### Finding the pressure that gives Li5BrCl4 (Immm) the wanted lattice parameter a

For Li5BrCl4 (Immm), the task is to tune the pressure until the lattice parameter a is 3.408 Å to within 0.010 Å. The calculations were done with PET-OMAD-S in UPET. We can only run at 0, 2.5, 5, 7.5 and 10 GPa, which means the closest match among those is the best we can report.

The first run, at 0 GPa, gives 3.633 Å. The current value is too high, and pressure usually shortens the lattice parameters. That makes 2.5 GPa the sensible next step. It gave 3.555 Å.

A straight-line fit to the last two runs points to about 7.2 GPa. The nearest setting is 7.5 GPa, with a result of 3.446 Å. From the last two runs, a linear estimate gives about 9.2 GPa. The next run is at 10 GPa, the closest setting available, and it gives 3.408 Å. That's within the tolerance, so the search is done.